Strain along [0001] under uniaxial stress and the uniaxial stress of Ti4NbN5 (R-3m): locating a target value

Find the strain along [0001] under uniaxial stress for which the uniaxial stress of Ti4NbN5 (R-3m) equals 6.199 GPa, within 0.600 GPa. The calculations use r2SCAN and run in the unnamed code. Only the following settings can be computed: -1.6, -0.8, +0.8 and +1.6 %.

Start with +0.8 %. The calculation returns 2.908 GPa.

The value so far is too low. We know that more stretching needs more tensile stress. So the next setting is +1.6 %, on the side this points to. It gives 6.031 GPa.

This is within the tolerance, so the search ends.